Progress on a search of crystals that contain oxygen by refractive index

This search covers 12 crystals that contain oxygen. The aim is a refractive index of 2.7, with a tolerance of 0.1, and the refractive index is computed with PBEsol in VASP for one candidate at a time. We start from the minimum direct gap of each candidate, which earlier calculations provide:

| candidate | structure | minimum direct gap (eV) |
|---|---|---|
| LaOF | half-Heusler | 5.00 |
| Hf3SiO8 | Immm | 2.68 |
| ZrTiO4 | I-4m2 | 2.52 |
| Ba2MgO3 | P-3m1 | 2.29 |
| ZnCdC2O6 | R-3 | 4.04 |
| TiO2 | Pbca | 2.32 |
| Si3CO8 | Cmmm | 2.06 |
| SrCO3 | Pnma | 4.37 |
| SrMgTi2O6 | Fm-3m | 1.91 |
| YNbO4 | I4_1/a | 4.01 |
| CsNaNb2O6 | P4/mmm | 1.48 |
| Sr2TaInO6 | I4/m | 4.17 |

Within crystals that contain oxygen, earlier results link a larger minimum direct gap to a lower refractive index in most cases. This relation shapes the choice of candidates.

The first candidate is Sr2TaInO6, and its refractive index comes out as 2.1. The result is below the target, which points to a crystal with a smaller minimum direct gap. Next is SrMgTi2O6 (1.91 eV), giving 2.5. The target lies higher, so we went to a crystal with a smaller minimum direct gap: CsNaNb2O6, at 1.48 eV, which gives 2.6. We stop with CsNaNb2O6, whose result of 2.6 is close enough to 2.7. It took three runs.